Minimum direct gap among crystals that contain tungsten

Task: pick out, from 9 crystals that contain tungsten, one with a minimum direct gap of 2.4 eV (within 0.1 eV). The minimum direct gap comes from HSE06 runs in PySCF, one crystal per run. Before these calculations, each crystal structure had been relaxed with PBE+D3(BJ).

The mean atomic mass is already known for every candidate. It is listed below.

```
candidate	structure	mean atomic mass (u)
WTeSe	P-6m2	130.1
W2TeSe3	P3m1	122.0
WMoSe2S2	P3m1	83.6
WSeS	P-6m2	98.3
WMoS4	P-6m2	68.0
WSe2	P6_3/mmc	113.9
WSeS	P-3m1	98.3
WMoTe2Se2	P3m1	115.5
WS2	P6_3/mmc	82.7
```

Among crystals that contain tungsten, a higher mean atomic mass mostly goes with a smaller minimum direct gap. We use this to choose the next candidate.

We begin with WSeS (P-6m2). It gives 1.4 eV.

Too low. The next candidate should have a lower mean atomic mass. We take WS2 (82.7 u), which gives 2.4 eV.

That is the crystal we wanted. It took two runs.